Which of 11 crystals that contain zinc comes to an elastic constant C13 of 8.1 GPa, give or take 2.0 GPa? To find out, PBEsol calculations in VASP are run for one candidate at a time.

The following table gives, for each candidate, the formation energy obtained in earlier calculations.

```
candidate           formation energy (eV/atom)
Zn3HgTe2Se2 (P3m1)                      −0.386
MgZn2Te3 (P3m1)                         −0.525
ZnHg2Te3 (P3m1)                         −0.211
ZnCd2HgTe4 (P-4m2)                      −0.310
Na2Zn (I4/mcm)                           0.065
Zn2SeS (P-4m2)                          −0.731
HgZnTe2 (R3m)                           −0.252
MgZnHgO3 (P3m1)                         −1.431
Zn2PI (R3m)                             −0.330
Mg2ZnCdS4 (P3m1)                        −1.049
Zn2HgS3 (P3m1)                          −0.566
```

For crystals that contain zinc, earlier calculations indicate that where the formation energy is higher, the elastic constant C13 is mostly lower. This trend steers the search.

The calculation for MgZn2Te3, the first candidate, yields an elastic constant C13 of 27.9 GPa. Since the result lies above the target, the next candidate should have a higher formation energy. The crystal ZnHg2Te3, with −0.211 eV/atom, gives 29.3 GPa. For ZnHg2Te3 the result departed from the target against expectation, showing that the formation energy is only part of the picture. The search carries on from here. To bring the result down, a crystal with a higher formation energy is needed, and Na2Zn, with a formation energy of 0.065 eV/atom, gives 9.3 GPa. With this the result falls inside the tolerance, which identifies the crystal that was looked for.